Goal: among 11 films that contain iron, find one whose work function is 4.664 eV, allowing 0.010 eV either way. We run PBEsol in GPAW 26.7.0 for one candidate at a time.

For each candidate, the mean nearest-neighbour distance is already known from earlier calculations:

| candidate | crystal structure | film | mean nearest-neighbour distance (Å) |
|---|---|---|---|
| Fe2CoRh(110) | Heusler | 4.1 Å | 2.4063 |
| MnFeNiPd(110) | Pmm2 | 6.4 Å | 2.4786 |
| FeNiAs2(11-20) | – | 7 Å, Fe at the surface | 2.3471 |
| Fe2SiGe(010) | Pmn2_1 | 16.5 Å | 2.3408 |
| FeGe(10-10) | P6/mmm | 11.3 Å | 2.4095 |
| FeCo4(100) | C2/m | 7.1 Å | 2.3975 |
| FeCo(10-10) | R-3m | 3.6 Å | 2.3918 |
| AlFe2B2(100) | Cmmm | 8.7 Å | 1.9762 |
| TiVFe2(110) | P4/mmm | 6.1 Å | 2.4106 |
| FeRu2Sn(110) | Heusler | 4.3 Å | 2.5139 |
| FeGe2(101) | I4/mcm | 5.6 Å | 2.4202 |

Earlier results for films that contain iron show that those with a larger mean nearest-neighbour distance mostly have a smaller work function. We use that to pick the next candidate.

The first candidate, Fe2CoRh(110), gives 4.817 eV.

Too high, so the next candidate should have a larger mean nearest-neighbour distance. We take FeRu2Sn(110) (2.5139 Å) and get 4.661 eV.

So this crystal matches within the tolerance, and the search stops here.